Memo: biaxial strain in the (001) plane needed to reach a target density for Sb4Te3Se3 (P2/m)

This memo reports a search for the biaxial strain in the (001) plane at which Sb4Te3Se3 (P2/m) has a density of 6.138 g/cm³, to within 0.009 g/cm³. All runs use r2SCAN+D3(BJ) in VASP. Runs are available only at -1, 0, +1 and +2 %.

At +2 %, the starting point, the result is 6.034 g/cm³. So far the value is too low, and stretching a crystal usually lowers its density. On that basis +1 % is next. Outcome: 6.085 g/cm³.

On a linear estimate the target lies at about 0.0 %. Running at the nearest available setting, 0 %, yields 6.142 g/cm³. That is within tolerance of the target, so the search stops here.